Screening films with (001) faces for a target electron affinity

Target: an electron affinity of 3.722 eV, within 0.060 eV, among 10 films with (001) faces. Each candidate is calculated in turn with PBEsol in VASP.

For each candidate, the band gap is already known from earlier calculations:

| candidate | crystal structure | film | band gap (eV) |
|---|---|---|---|
| ThS2(001) | Pnma | 4.3 Å | 3.03 |
| ScTaO4(001) | P2/c | 10.2 Å | 3.29 |
| MgSe(001) | rock salt | 8.2 Å | 1.84 |
| MgF2(001) | Pa-3 | 4.9 Å | 5.82 |
| WPbO4(001) | I4_1/a | 8.9 Å | 2.96 |
| SnSO(001) | P2_13 | 5.7 Å | 0.55 |
| ZrHfO4(001) | – | 8 Å, O at the surface | 3.37 |
| SnF2(001) | P4_12_12 | 10.3 Å | 2.83 |
| SiGe2H(001) | – | 10 Å, H-capped, H at the surface | 0.86 |
| LiAlO2(001) | P4_12_12 | 7.8 Å | 3.76 |

For films with (001) faces, earlier results link a larger band gap to a smaller electron affinity in most cases. The choice of candidates follows that trend.

The first candidate is ScTaO4(001), and its electron affinity comes out as 3.451 eV. Too low. Moving to a smaller band gap, the next candidate is SnF2(001) (2.83 eV), which gives 2.625 eV. The result for SnF2(001) moved away from the target, against the rule of thumb, so band gap is not all that counts. The search continues. Next, SiGe2H(001), picked for its smaller band gap of 0.86 eV because the last value was too low. It returns 3.691 eV. The crystal meets the requirement, so no further candidates are checked. Total: three runs.